Using VASP with r2SCAN, we search for the biaxial strain in the (001) plane that brings the density of CdCu2SnS4 (I-42m) to 4.84 g/cm³ within 0.01 g/cm³. The accessible settings are restricted to -2.4, -1.2, 0, +1.2 and +2.4 %.

The first run, at 0 %, gives 4.76 g/cm³. The current value is too low, and stretching a crystal usually lowers its density. The search therefore moves to -2.4 %, with 4.84 g/cm³. This satisfies the tolerance, and the search is complete after two runs.